I ask at which pressure the change in volume per atom of Pd2Ge (P6_3/mmc) reaches -5.68 %, within 0.20 %, and answer this with PBE calculations in GPAW. For this question I was limited to 2.5, 5, 7.5 and 10 GPa.

My first run, at 7.5 GPa, gives -4.43 %.
The value lies above the target. With only one point I cannot tell the direction, so I try 10 GPa next and obtain -5.65 %.
The result agrees with -5.68 % within the tolerance, which concluded the search. In total I made two runs.